### TiNi4SiO8 (F-43m): share of Ni replaced by Zn needed for a given Young's modulus

At which share of Ni replaced by Zn does TiNi4SiO8 (F-43m) have a Young's modulus of 179.83 GPa? Tolerance 0.80 GPa. Runs use PBEsol in the unnamed code. The available settings are 25, 50, 75 and 100 %. Nothing in between can be run.

At 75 % the value is 172.09 GPa. Under the target. A second setting is needed, 25 %. Result is 182.48 GPa. Between 25 % and 75 %, then. Ran 50 %. Result: 178.25 GPa. Target 179.83 GPa sits between 25 % and 50 %. No available setting in between. Neither result is within the tolerance. Closest: 50 %, 178.25 GPa. Straight-line estimate for the target: about 41 %.

The runs above, listed in order:

| share replaced (%) | Young's modulus (GPa) |
|---|---|
| 75 | 172.09 |
| 25 | 182.48 |
| 50 | 178.25 |